### Searching crystals that contain thallium for a wanted mean nearest-neighbour distance

Among 10 crystals that contain thallium, I searched for one with a mean nearest-neighbour distance of 2.0390 Å, to within 0.0500 Å, calculating candidates one by one with WC in SIESTA 5.4.2. The candidates and their mean atomic masses, which are already known:

| candidate | structure | mean atomic mass (u) |
|---|---|---|
| MnTlNi2 | Heusler | 94 |
| CaTl | CsCl type | 122 |
| InTl2Cl3 | Cmmm | 105 |
| InTlAg2S4 | I-4 | 83 |
| InTlS2 | I4/mcm | 96 |
| RbTlO2 | R-3m | 80 |
| NbTlF8 | Amm2 | 45 |
| ZnGaTlO4 | R3m | 58 |
| CsHfTlF6 | P3m1 | 70 |
| TlPbI3 | Cmcm | 158 |

Among crystals that contain thallium, a higher mean atomic mass has mostly gone with a larger mean nearest-neighbour distance in earlier results, so I let that guide which candidate to try.

Starting with CaTl, I obtain a mean nearest-neighbour distance of 3.3296 Å.

The result is too high. Next is ZnGaTlO4, whose mean atomic mass is lower at 58 u, and it gives 2.0039 Å.

I stopped here, since this crystal fits the target of 2.0390 Å.